Which of 16 crystals of space group P-4m2 has a transverse speed of sound of 1.83 km/s, within 0.10 km/s? To answer this, we calculate the transverse speed of sound with PET-OMAD-S in UPET, one candidate at a time.

The mean atomic mass is already known for every candidate and is listed in the table below.

```
candidate  mean atomic mass (u)
TaNbC2                       74
HgZnTe2                     130
B2SbP                        44
Ga2AsP                       61
YScNi2Bi2                   112
Li2Zn2AsP                    42
MgZnTe2                      86
In2PN                        69
InBN2                        38
ZnBeSe2                      58
Zn2SeS                       60
In2AsP                       84
Al4SbP2N                     38
Al2AsP                       40
GeSnPb2                     151
Ga3InSb4                    101
```

Since earlier results for crystals of space group P-4m2 show that a higher mean atomic mass mostly goes with a lower transverse speed of sound, we can use the mean atomic mass to guide the choice.

We begin with B2SbP. Its transverse speed of sound comes out as 4.25 km/s. This is above the target. A higher mean atomic mass should help. GeSnPb2 has a mean atomic mass of 151 u, and its result is 1.40 km/s. Joining the last two results with a straight line points to a mean atomic mass near 135 u. The closest remaining candidate is HgZnTe2, at 130 u, which yields 1.54 km/s. A straight line through the last two results puts the target at a mean atomic mass of about 87 u. Of the remaining candidates, MgZnTe2 comes nearest, with 86 u, and gives 1.85 km/s. Since the result lies within the tolerance of the target, this is the crystal we were searching for.